At which biaxial strain in the (001) plane does the density of ZrTiGe2 (Pmma) reach 6.463 g/cm³, within 0.010 g/cm³? Calculations with PBE in SIESTA 5.4.2 answer the question. Calculations are available only at -2, -1, 0, +1 and +2 %.

The search begins at 0 %, which gives 6.515 g/cm³.

So far the value is too high. It is known that stretching a crystal usually lowers its density, and this points to +2 % as the next setting. The calculation there gives 6.442 g/cm³.

The last two runs, joined by a straight line, point to about +1.4 %. The nearest setting on offer is +1 %. It gives 6.468 g/cm³.

The result is within the tolerance, and with that the search is complete after three runs.

For reference, the runs are summarized below in the order in which they were performed.

| strain (%) | density (g/cm³) |
|---|---|
| 0 | 6.515 |
| 2 | 6.442 |
| 1 | 6.468 |